# Ga2O3 (R-3c): finding the share of Ga replaced by Al that gives a chosen effective hole mass

For Ga2O3 (R-3c), the aim is an effective hole mass of 1.499 mₑ within 0.020 mₑ. The share of Ga replaced by Al is varied, and each setting is calculated with PBEsol in VASP. The calculations are restricted to the following settings: 0, 25, 50 and 75 %.

The first run, at 75 %, gives 1.757 mₑ.

The starting setting was at one end of the range, and the value it produced is too high. This leaves only settings on one side to try. We therefore continue with 25 %, which yields 1.448 mₑ.

The values at 25 % and 75 % lie on opposite sides of the target, so 50 % is chosen next. The result is 1.490 mₑ.

This is within the tolerance, and the search ends with three runs in total.

An interpolation between the calculated points places the exact value of 1.499 mₑ near 50.8 %.